At which share of Te replaced by Sb does the lattice parameter a of Zn3HgTe4 (Amm2) reach 4.3678 Å, within 0.0050 Å? We answer this with PBEsol calculations in VASP. Only 0, 6.25, 12.5 and 25 % are available as settings for the runs.

We start at 25 % and get 4.2664 Å. Our first run sits at an extreme setting, and its value comes out too low. Only settings on one side remain, so we try 12.5 % next, which gives 4.3185 Å. A straight line through the last two runs reaches the target at about 0.7 %. The nearest available setting is 0 %, which gives 4.3693 Å. That is within the tolerance, so no further runs are needed.

The table gives the full list of runs in the order in which they were made.

| share replaced (%) | a (Å) |
|---|---|
| 25 | 4.2664 |
| 12.5 | 4.3185 |
| 0 | 4.3693 |